At which biaxial strain in the (0001) plane does the in-plane stress of Li2HfMoO6 (R3) reach 2.208 GPa, within 0.500 GPa? Calculations with PET-OMat-S in UPET 0.3.1 answer this. Only the settings -1.6, -0.8, +0.8 and +1.6 % are available for a run, and the search stays within them.

A first run at -1.6 % returns -5.020 GPa.
So far the value is too low. We know that more stretching needs more tensile stress. This points to +0.8 % as the next setting, and it yields 2.134 GPa.
This meets the target of 2.208 GPa within the tolerance, after two runs in total.